**Searching crystals of two elements for a chosen band gap**

We ask which of 11 crystals of two elements has a band gap of 8.9 eV, within 0.3 eV. The band gap is calculated with G0W0@PBE in VASP, one candidate at a time. Structural relaxation had been carried out beforehand with PBEsol, and these structures were used without change.

The table below lists the mean atomic mass of each candidate, which is already known.

| candidate | structure | mean atomic mass (u) |
|---|---|---|
| HfO2 | P2_1/c | 70 |
| SiO2 | P3_221 | 20 |
| HgTe | P3_221 | 164 |
| Al2O3 | Cmc2_1 | 20 |
| GaN | NiAs type | 42 |
| Si5Sn | I-4m2 | 43 |
| CuI | zinc blende | 95 |
| KO | P6_3/mmc | 28 |
| Al2Se3 | R3 | 58 |
| LiCl | rock salt | 21 |
| Si5Ge3 | P-43m | 45 |

The choice of candidates is guided by earlier results for crystals of two elements, in which a higher mean atomic mass usually came with a smaller band gap.

1. A first calculation on GaN yields 2.1 eV.
2. Being below the target, this result leads us to SiO2, which has a lower mean atomic mass of 20 u. The calculation returns 8.8 eV.

That crystal meets the target within the tolerance, so the search concludes here, having taken two runs.